**Locating a required bulk modulus among crystals that contain aluminium**

The question is which of 12 crystals that contain aluminium has a bulk modulus of 153.84 GPa, within 6.00 GPa. The bulk modulus is calculated for one candidate at a time with MACE-MPA-0 in MACE.

Earlier calculations provide the formation energy for every candidate. These values are given in the following table.

| candidate | formation energy (eV/atom) |
|---|---|
| V2Zn5Al (C222) | 0.04 |
| BaAlCdSi2 (P3m1) | −0.15 |
| Al3SbAsP (P3m1) | −0.37 |
| Zn3Al2GaIn3O12 (Cm) | −2.06 |
| Al4As3P (Pm) | −0.52 |
| Al2Pd9Ge (P4/mmm) | −0.53 |
| V3Al2MoN2 (P3m1) | −0.62 |
| Al2Ni3Cu (P4/mmm) | −0.46 |
| AlPt3 (Cu3Au type) | −0.70 |
| AlP (zinc blende) | −0.63 |
| Al2NiCu2Ag (P4mm) | −0.24 |
| Al10Ni3PtRh (Pm) | −0.52 |

Earlier results show a trend for crystals that contain aluminium: those with a higher formation energy mostly have a lower bulk modulus. Candidates are chosen with this in mind.

1. Beginning with Al2NiCu2Ag, the calculation yields a bulk modulus of 115.43 GPa.
2. The result lies below the target. Moving to a lower formation energy, the next candidate is V3Al2MoN2 (−0.62 eV/atom), which gives 211.24 GPa.
3. From the last two results, a straight line gives a formation energy of about −0.39 eV/atom as the estimate for the target. The candidate closest to it among those remaining is Al3SbAsP (−0.37 eV/atom), for which the calculation gives 72.17 GPa.
4. To bring the result up, a candidate with a lower formation energy is needed. The next calculation is for Al2Pd9Ge, with a formation energy of −0.53 eV/atom, and gives 151.08 GPa.

This lies within the tolerance, and the crystal is accordingly the one being looked for.